## Which of the crystals that contain gallium has the formation energy I was after

To find which of 12 crystals that contain gallium reaches a formation energy of -0.231 eV/atom (within 0.020 eV/atom), I ran PET-OMAD-S in UPET on one candidate after another.

Here is the volume per atom for each candidate, taken from earlier calculations:

| candidate | structure | volume per atom (Å³) |
|---|---|---|
| Ga3As2P | P6_3mc | 21.81 |
| Al3GaSb3P | Amm2 | 26.68 |
| GaN | zinc blende | 11.38 |
| Ga3InAs2P2 | Pm | 22.65 |
| GaAlAs2 | Pmc2_1 | 22.83 |
| Y2AlGaN4 | P2/m | 11.50 |
| Al7Ga | R-3m | 16.28 |
| AlGaIn4P6 | Cm | 23.59 |
| Ga3In5Te8 | C2 | 29.41 |
| Al2GaAsN2 | I-4m2 | 14.11 |
| Al3GaAs3P | Pm | 22.21 |
| VGa | P4/mmm | 13.52 |

Among crystals that contain gallium, a larger volume per atom has mostly gone with a higher formation energy in earlier results. I relied on that when picking candidates.

1. I began with Y2AlGaN4. Its formation energy comes out at -1.175 eV/atom.
2. The value is too low, so Ga3In5Te8 is tried next for its larger volume per atom of 29.41 Å³. It gives -0.226 eV/atom.

So this is the crystal I was looking for.